### Tuning the electron affinity of MoTe2 (single layer) by biaxial strain in its plane

We looked for the biaxial strain in its plane at which the electron affinity of MoTe2 (single layer) comes to 3.595 eV, allowing a tolerance of 0.030 eV. Each run used HSE06 in VASP. Be aware that the structures were not relaxed with the same method. The relaxation was done earlier with LDA. Calculations are available only at the following settings: 0, +1, +2 and +4 %.

Starting from 0 %, the first result is 3.465 eV. The first run sat at one end of the available settings and its value came out too low. That leaves only the settings on one side, so the next run uses +1 %, which gives 3.574 eV. The search is finished: the result lies within the tolerance, reached in two runs.